Screening crystals that contain selenium for a target elastic constant C11

Among 17 crystals that contain selenium, we seek one with an elastic constant C11 of 91.91 GPa (within 4.00 GPa). Candidates are calculated singly, with GFN1-xTB in tblite, until one meets this. The following table shows the volume per atom of the candidates, as found in earlier calculations.

```
candidate           volume per atom (Å³)
NbW3Se2S6 (P3m1)                    17.2
Mo6SbSe8 (R-3)                      21.1
BeSe (wurtzite)                     17.0
ZnPb6Se7 (R-3m)                     25.5
ZnPb3Se4 (R-3m)                     24.9
Ti3SeS2 (P-6m2)                     16.5
WMoSe2S2 (P-6m2)                    18.2
ZrW3Se8 (P-6m2)                     20.1
BeSe (zinc blende)                  17.0
ZnPb4Se5 (I4/mmm)                   25.5
W2Mo2SeS7 (P3m1)                    17.5
LiW6Se8 (R-3)                       19.6
ZrW3Se5S3 (P3m1)                    19.2
WSeS (P-3m1)                        17.9
PtSe (rock salt)                    18.7
WSeS (P6_3mc)                       17.8
NbW3SeS7 (P3m1)                     17.1
```

Since earlier results for crystals that contain selenium show the elastic constant C11 mostly to be lower when the volume per atom is larger, the candidates are chosen with this in mind.

The search begins with BeSe (zinc blende), for which the calculation gives 153.01 GPa. That is too high, so the next candidate is a crystal with a larger volume per atom: Mo6SbSe8, whose volume per atom is 21.1 Å³. It gives 90.49 GPa. So Mo6SbSe8 is the crystal sought, with a value of 90.49 GPa against 91.91 GPa, found after two runs in all.